# Finding the biaxial strain in the (111) plane that brings PrO2 (fluorite) to a chosen density

To find where the density of PrO2 (fluorite) comes to 7.541 g/cm³, within 0.010 g/cm³, we vary the biaxial strain in the (111) plane and calculate each setting with PBEsol in VASP. Only the settings -2, -1, 0, +1 and +2 % are available for calculation.

The first run, at 0 %, gives 7.472 g/cm³. The value so far is too low. Since stretching a crystal usually lowers its density, the next run moves to -2 %, which gives 7.601 g/cm³. A linear estimate places the target around -1.1 %. We take the nearest setting, -1 %, and obtain 7.537 g/cm³. This one is within the tolerance, and the search finishes.